**A screen of crystals that contain iron for a target net spin moment per atom**

Using TPSS in VASP, we went through 14 crystals that contain iron one candidate at a time, looking for one with a net spin moment per atom of 1.096 μB, within 0.060 μB. The crystal structures had been relaxed with PBEsol before these calculations.

Earlier calculations give the density of states near the Fermi level for every candidate, as summarised in the following table.

```json
[
  {"candidate": "SrZrFe2O6", "structure": "P4/mmm", "DOS within 0.2 eV of the Fermi level (states/eV per atom)": 0.531},
  {"candidate": "Fe3RuSn4", "structure": "R3", "DOS within 0.2 eV of the Fermi level (states/eV per atom)": 0.758},
  {"candidate": "LaFeO3", "structure": "Imma", "DOS within 0.2 eV of the Fermi level (states/eV per atom)": 0.513},
  {"candidate": "FeCo3Ni3Pt", "structure": "P-4m2", "DOS within 0.2 eV of the Fermi level (states/eV per atom)": 1.043},
  {"candidate": "BiFeO3", "structure": "R3c", "DOS within 0.2 eV of the Fermi level (states/eV per atom)": 0.555},
  {"candidate": "Fe2CoCu", "structure": "Cmmm", "DOS within 0.2 eV of the Fermi level (states/eV per atom)": 0.742},
  {"candidate": "FeCoNiPt", "structure": "Pmmm", "DOS within 0.2 eV of the Fermi level (states/eV per atom)": 0.565},
  {"candidate": "MnFe2Ni2Pt3", "structure": "Pmmm", "DOS within 0.2 eV of the Fermi level (states/eV per atom)": 0.759},
  {"candidate": "FePd3", "structure": "Cu3Au type", "DOS within 0.2 eV of the Fermi level (states/eV per atom)": 0.833},
  {"candidate": "FeRuBi2O6", "structure": "C2/m", "DOS within 0.2 eV of the Fermi level (states/eV per atom)": 0.476},
  {"candidate": "La2AlFeO6", "structure": "R-3", "DOS within 0.2 eV of the Fermi level (states/eV per atom)": 0.465},
  {"candidate": "Nb2CrFe", "structure": "P4/mmm", "DOS within 0.2 eV of the Fermi level (states/eV per atom)": 0.645},
  {"candidate": "Fe2Pd3Pt3", "structure": "P4mm", "DOS within 0.2 eV of the Fermi level (states/eV per atom)": 0.937},
  {"candidate": "MnFePdPt", "structure": "Pmmm", "DOS within 0.2 eV of the Fermi level (states/eV per atom)": 1.029}
]
```

Earlier results for crystals that contain iron show that those with a higher density of states near the Fermi level mostly have a larger net spin moment per atom, and we use this to guide the choice among them. The search starts with La2AlFeO6, which gives 0.100 μB. This is too low, so we turn to a crystal with a higher density of states near the Fermi level: FePd3, whose density of states near the Fermi level is 0.833 states/eV per atom. It gives 1.086 μB. That result lies within the tolerance, which makes this crystal the one sought. The search took two runs in total.